Among 9 crystals that contain indium, a crystal with a band gap of 0.9 eV within 0.2 eV is sought. The band gap is obtained for one candidate after another from mBJ calculations in VASP. The calculations were performed on structures that had been relaxed beforehand with r2SCAN. The mean atomic masses of the candidates are known beforehand and are tabulated below.

```
candidate  structure  mean atomic mass (u)
In2BN3        P6_3mc                  47.1
Y2ScIn5N8         Pm                  56.8
Zn4AlInO7   P6_3/mmc                  39.6
Sc2AlInN4       Cmmm                  36.0
Ga2InAs3          Pm                  79.8
ScInO3           R32                  41.6
In6SbAsP4         Cm                  84.1
Sc3InO6           Cm                  34.6
V2GaInO8          P2                  34.5
```

Earlier results for crystals that contain indium show that those with a higher mean atomic mass mostly have a smaller band gap. This guides the choice of the next candidate.

Starting with V2GaInO8, the calculation yields a band gap of 2.3 eV. With the result too high, a candidate with a higher mean atomic mass is selected, namely Y2ScIn5N8 at 56.8 u. It yields 1.8 eV. Since the result exceeds the target, the next candidate should have a higher mean atomic mass. This is Ga2InAs3 (79.8 u), which gives 1.0 eV. This crystal matches the target of 0.9 eV within the tolerance. The search ends after three runs.